For Zn2PCl (P3m1), we searched for the biaxial strain in the (0001) plane that brings the mean nearest-neighbour distance to 2.365 Å, allowing a deviation of 0.001 Å, using PBE+D3(BJ) as implemented in VASP 6.6.1. Runs are available at 0, +1, +2 and +3 % and at no other settings.

The first run, at 0 %, gives 2.337 Å. The value so far is too low. Since stretching a crystal usually moves its atoms apart, the next run moved to +1 %, which gave 2.347 Å. From a straight line through the last pair of results, the target should be reached near +2.8 %. The nearest setting available to us is +3 %, and it yields 2.365 Å. This is within the tolerance of the target value, so the search ends here after three runs.